Which of 9 crystals that contain titanium reaches a volume per atom of 9.97 Å³, to within 0.30 Å³? Candidates are calculated in turn with r2SCAN in the unnamed code.

For all candidates, the mean atomic mass is available beforehand:

| candidate | structure | mean atomic mass (u) |
|---|---|---|
| Ca2TiPbO6 | P4/mmm | 43 |
| Ti2NbGe6 | C222 | 69 |
| TiTaCu | P4/nmm | 97 |
| HfTi3CN3 | P4mm | 47 |
| HfTi3Al2C2 | P3m1 | 50 |
| TiMo2SnTe8 | C2/m | 115 |
| Ti2NbMoN4 | Cmmm | 43 |
| Ti4C3O | Cmmm | 30 |
| ZrTi3Al3Ga | Pm | 48 |

Earlier results show a trend among crystals that contain titanium: the mean atomic mass and the volume per atom mostly rise together, so a higher mean atomic mass points to a larger volume per atom. The candidates are chosen accordingly. ZrTi3Al3Ga comes first and gives 16.72 Å³. The next candidate, Ti4C3O, has a lower mean atomic mass of 30 u, chosen because the last result was too high. Its result is 10.02 Å³. This crystal meets the target of 9.97 Å³, so the search ends after two runs.